### Which of the point defects in crystals that contain germanium has the maximum gap near the Fermi level we want

Here we have 12 point defects in crystals that contain germanium, and we want the one whose maximum gap near the Fermi level is 1.806 eV, give or take 0.100 eV. The maximum gap near the Fermi level of each candidate gets calculated with PBE in VASP, one after the other. So we start from what earlier calculations give for the distance to the site's neighbours of each candidate:

| candidate | crystal structure | defect | mean distance to neighbours (Å) |
|---|---|---|---|
| GeSnSe4 | – | 25% In, sheet | 2.79 |
| Ge3TeSeS | Cm | Sb-doped, cell of 24 atoms | 2.77 |
| Zr2TiGeO8 | Pmmm | 25% La | 2.33 |
| Si3GeC4 | P3m1 | As-doped, cell of 32 atoms | 2.26 |
| Mg2GeSnO6 | R3 | Bi-doped, cell of 40 atoms | 2.25 |
| HfSiGe2O8 | Pmmm | Ga-doped, cell of 36 atoms | 2.02 |
| Ge2SiN4 | I-42d | V-doped, cell of 28 atoms | 1.87 |
| SiGeO4 | I-4 | Al-doped, +2.25% biaxial strain in the (001) plane, cell of 24 atoms | 1.75 |
| Si13Ge | R3m | 2.56% Sb | 2.60 |
| MgGeBr6 | – | Sn-doped, sheet, cell of 32 atoms | 2.66 |
| Ga4GeO8 | C2/m | Zn-doped, cell of 26 atoms | 2.09 |
| Zr2Pt2SiGe | R3m | Au-doped, cell of 24 atoms | 2.72 |

Because earlier results for point defects in crystals that contain germanium show a larger distance to the site's neighbours mostly paired with a smaller maximum gap near the Fermi level, the distance to the site's neighbours guides which candidate to try.

1. Starting with GeSnSe4 with 25% In, we get a maximum gap near the Fermi level of 0.406 eV.
2. The result lies below the target. The next candidate therefore has a smaller distance to the site's neighbours, namely Zr2TiGeO8 with 25% La at 2.33 Å, and gives 1.793 eV.

This is the crystal that meets 1.806 eV, and we stop.